Screening crystals of three elements by band gap

The goal is a crystal with a band gap of 2.48 eV, within 0.10 eV. The candidates are 12 crystals of three elements. We compute them one after another with r2SCAN in VASP 6.6.1. For each candidate, the formation energy is known from previous calculations. These values are shown below.

| candidate | structure | formation energy (eV/atom) |
|---|---|---|
| AlIn3P4 | P-43m | −0.4558 |
| GaBP2 | P-3m1 | 0.2691 |
| V4GeSn3 | Cm | 0.3204 |
| Al3GaSb4 | P-43m | −0.2471 |
| YTlSe2 | I4/mcm | −1.3738 |
| ScGa3N4 | Pm | −0.9361 |
| TiSi3O8 | Immm | −2.9527 |
| WTeO6 | P2_1 | −1.5894 |
| ZrSn3O8 | Immm | −2.3411 |
| Cd3PbS4 | Pm-3m | −0.6427 |
| ZrHfV4 | Pmma | 0.0598 |
| VFeP | half-Heusler | −0.6479 |

In earlier results for crystals of three elements, a higher formation energy usually accompanies a smaller band gap. Candidates are chosen with this in mind.

1. We start with Cd3PbS4, which gives 0.00 eV.
2. The result is too low. We therefore pick a crystal with a lower formation energy: ZrSn3O8, at −2.3411 eV/atom. It gives 2.48 eV.

This crystal is therefore the one sought, and the search ends.